Here's the question. We have 13 cadmium-doped crystals. Which one has a change in volume per atom of 2.806 %, within 0.100 %? We calculate the change in volume per atom with HSE06 in the unnamed code, one candidate at a time. Here is what earlier calculations give for the distance to the site's neighbours of each candidate.

| candidate | crystal structure | defect | mean distance to neighbours (Å) |
|---|---|---|---|
| Cu2SiS3 | Cmc2_1 | Cd-doped, cell of 36 atoms | 2.53 |
| In2Ag | I4/mcm | Cd-doped, cell of 24 atoms | 3.02 |
| Mg3Sc2Ru | P4/mmm | Cd-doped, cell of 54 atoms | 3.14 |
| GaMo2C | P6_3/mmc | Cd-doped, cell of 32 atoms | 2.95 |
| WN | WC type | Cd-doped, cell of 36 atoms | 2.33 |
| NbN | WC type | Cd-doped, cell of 36 atoms | 2.37 |
| AuSn | NiAs type | Cd-doped, cell of 32 atoms | 2.93 |
| ZnCu2SiS4 | Pmn2_1 | Cd-doped, cell of 32 atoms | 2.53 |
| Si2N2O | Cmc2_1 | Cd-doped, cell of 40 atoms | 2.12 |
| PtSi | Pnma | Cd-doped, cell of 32 atoms | 2.75 |
| In3Pd2 | P-3m1 | Cd-doped, cell of 30 atoms | 2.80 |
| Ti3AlC | Pm-3m | Cd-doped, cell of 35 atoms | 2.99 |
| TaAlCo2 | Heusler | Cd-doped, cell of 32 atoms | 2.65 |

For cadmium-doped crystals, a larger distance to the site's neighbours mostly goes with a smaller change in volume per atom. That is what earlier results show. So it guides our choice.

First candidate: Cd-doped Cu2SiS3. Result: 2.454 %. Below target. Next is Cd-doped WN, whose distance to the site's neighbours is smaller, at 2.33 Å. We get 2.113 %. With Cd-doped WN we drifted away from the target. So there's more to it than the distance to the site's neighbours. Let's continue. Since the result is below the target, the next candidate should have a smaller distance to the site's neighbours. We pick Cd-doped Si2N2O (2.12 Å), which gives 2.755 %. Target met. Cd-doped Si2N2O gives 2.755 %, after three runs in total.